Aim: to find the thickness of a film with (001) faces at which the mean nearest-neighbour distance of Ni2Ge (Pnma) reaches 2.3887 Å, within 0.0003 Å. Method: SevenNet-0 calculations in SevenNet. Only the settings 3.6, 7.3, 10.9 and 14.6 Å are available for the calculations.

First setting: 10.9 Å. Result: 2.3895 Å.

Too high. To learn which direction lowers it, the next run is at 3.6 Å, which gives 2.3751 Å.

The target is bracketed by the runs at 3.6 Å and 10.9 Å. A run at 7.3 Å, inside that range, gives 2.3887 Å.

With this result inside the tolerance, the search is concluded.